Target density of WSiGe (I4mm): determination of the biaxial strain in the (001) plane

The biaxial strain in the (001) plane is sought at which WSiGe (I4mm) has a density of 11.614 g/cm³ within 0.050 g/cm³. Each run is a PET-MAD-S 1.6 calculation in UPET. The choice of setting is restricted to -3, -1.5, 0, +1.5 and +3 %.

First run: 0 %, with 11.111 g/cm³. The value so far is too low. Since stretching a crystal usually lowers its density, the next setting is -1.5 %, which gives 11.369 g/cm³. A straight line through the last two runs reaches the target at about -2.9 %. The nearest available setting, -3 %, gives 11.648 g/cm³. This meets the target within the tolerance, and no further runs are needed.